Tuning the strain normal to the plane of NiP2 (C2/c) by biaxial strain in the (100) plane

Which biaxial strain in the (100) plane gives NiP2 (C2/c) a strain normal to the plane of 0.62 %, within 0.10 %? Runs with MACE-MPA-0+D3(BJ) in MACE 0.3.16 settle it. Runs can be done only at -1.6, -0.8, +0.8 and +1.6 %.

At −1.6 %, the first result is 1.25 %.

So far the result is too high, and a crystal that is stretched in a plane usually gets thinner across it. The search therefore moves to −0.8 % and obtains 0.58 %. The result is close enough to 0.62 %, and the search ends here.